The question is at which biaxial strain in the (001) plane the volume per atom of AlB5P3N3 (Cm) reaches 11.24 Å³, within 0.02 Å³. We answer it with PET-OMAD-S+D3(BJ) calculations in UPET. No settings other than -2.4, -1.6, -0.8 and 0 % can be used for a run.

We start at 0 % and obtain 11.67 Å³. Known from physics: stretching a crystal usually gives it more volume. With the current value too high, the search moves to −0.8 % and obtains 11.53 Å³. From a linear estimate through the two most recent runs, the target should lie at about −2.46 %. The next run is at −2.4 %, the nearest available setting, and gives 11.25 Å³. With this, the target of 11.24 Å³ is met within the tolerance, and the search stops.